The search covers 13 crystals that contain boron. The goal is a mean nearest-neighbour distance of 2.25 Å, within 0.03 Å. Each candidate is calculated in turn with r2SCAN in the unnamed plane-wave code.

The candidates and their known mean atomic mass are as follows:

| candidate | mean atomic mass (u) |
|---|---|
| Ni2BC (Cc) | 35.05 |
| Zr4In2BO (P-3m1) | 77.67 |
| AlGa3InBP6 (P1) | 45.64 |
| Ga3InBAs5 (R3m) | 70.94 |
| Ti4In2BO (P-3m1) | 55.99 |
| AgBF4 (Cmcm) | 32.45 |
| AlIn2BN4 (Cm) | 40.43 |
| LiCuB2C2 (P-3m1) | 19.35 |
| LuOs3B2 (P6/mmm) | 127.88 |
| Fe6SiGeB (P-6) | 49.62 |
| Al5BP6 (Cm) | 27.63 |
| Ga2InBSb4 (P3m1) | 94.01 |
| ScBN2 (P3m1) | 20.95 |

Earlier results on crystals that contain boron give a trend. Where the mean atomic mass is higher, the mean nearest-neighbour distance is mostly larger. The choice of candidate follows it.

First comes Ga2InBSb4, with a mean nearest-neighbour distance of 2.54 Å.

The value is too high. So the next pick is Ga3InBAs5, whose mean atomic mass is lower, at 70.94 u. It gives 2.36 Å.

A linear estimate from the last two results gives a mean atomic mass of about 56.84 u. The nearest remaining candidate is Ti4In2BO, with 55.99 u. Its result is 2.36 Å.

Since this exceeds the target, the search moves to a lower mean atomic mass. AlGa3InBP6 has 45.64 u and gives 2.22 Å.

This crystal matches the target. The search ends after four runs.